Calculations with PBE, performed in VASP 6.6.1, are used to determine the pressure at which Sr3ZrTi2O9 (P4/mmm) attains a lattice parameter a of 3.98 Å, within 0.01 Å. The setting can take only the values 0, 2, 4 and 8 GPa, and no others are available for calculation.

At 0 GPa, the first run yields 4.04 Å.

At this stage the result was too high. It is known that pressure usually shortens the lattice parameters. Accordingly, the search moved to 4 GPa, where the calculated value was 4.01 Å.

Drawing a straight line through the two latest results gives about 8.0 GPa for the target. The run is made at 8 GPa, the nearest available setting, and yields 3.98 Å.

This result lies within the tolerance, and the search ended.